Calculations with r2SCAN in VASP 6.6.1 were made one candidate at a time to find which of 10 crystals that contain rubidium had a band gap of 2.5 eV, with a tolerance of 0.1 eV. For every candidate, the mean atomic mass had been known beforehand. The values are given below.

| candidate | structure | mean atomic mass (u) |
|---|---|---|
| Cs3RbO2 | R-3m | 86.03 |
| CsRb3Ag2Bi2F12 | P-4m2 | 62.55 |
| RbZnCO3F | P-6m2 | 32.84 |
| RbKPd3Te4 | Fdd2 | 106.03 |
| RbNaO2 | Pmmn | 35.11 |
| RbPbCl3 | cubic perovskite | 79.80 |
| CsRb3Au4 | P4/mmm | 147.15 |
| RbO3F | R3m | 30.49 |
| RbLi2Sb | Heusler | 55.28 |
| Rb2LaAgCl6 | Fm-3m | 63.04 |

For crystals that contain rubidium, earlier work had found that the band gap tended to be smaller when the mean atomic mass was higher. This served as a guide in choosing candidates. The search began with Rb2LaAgCl6, which gave 4.0 eV. The value lay above the target. The next candidate therefore had a higher mean atomic mass: RbKPd3Te4, with 106.03 u, which gave 0.6 eV. A linear estimate from the last two results placed the target near a mean atomic mass of 82.01 u. The closest remaining candidate was RbPbCl3, with 79.80 u, which gave 2.5 eV. This crystal matched the target, and the search was complete after three runs.